The question addressed was which of 9 crystals of space group C2/m that contain calcium attains a transverse speed of sound of 1.776 km/s, within 0.080 km/s. The transverse speed of sound was calculated successively for single candidates, using SevenNet-l3i5 with SevenNet.

From earlier calculations, the following values of volume per atom are available for the candidates.

| candidate | volume per atom (Å³) |
|---|---|
| Ca4TeCI2 | 30.412 |
| Ca2TiTeO6 | 12.807 |
| CaMnTe2 | 28.979 |
| Ca2ZrTiO6 | 12.518 |
| Ca2HfTeO6 | 13.661 |
| Ca2AuO3 | 14.403 |
| Ca2BiSbO6 | 14.389 |
| Ca2SnTeO6 | 13.728 |
| CaLaPd4As4 | 19.731 |

Since, for crystals of space group C2/m that contain calcium, a larger volume per atom has mostly been accompanied by a lower transverse speed of sound in earlier results, candidates are chosen with this in view. The calculations began with CaLaPd4As4, whose transverse speed of sound came out as 1.255 km/s. A result below the target was obtained, so Ca2BiSbO6 was selected, having a smaller volume per atom of 14.389 Å³. The calculation gave 2.889 km/s. A linear estimate from the last two results indicated a volume per atom of about 18.028 Å³. The nearest remaining candidate, Ca2AuO3 (14.403 Å³), yielded 2.462 km/s. The search was ended without a match. From the results obtained so far and the rule by which the search was guided, the volume per atom of the wanted crystal is expected to lie between 14.403 Å³ and 19.731 Å³, but none of the untried candidates falls in that interval. The closest result was obtained for CaLaPd4As4, with 1.255 km/s.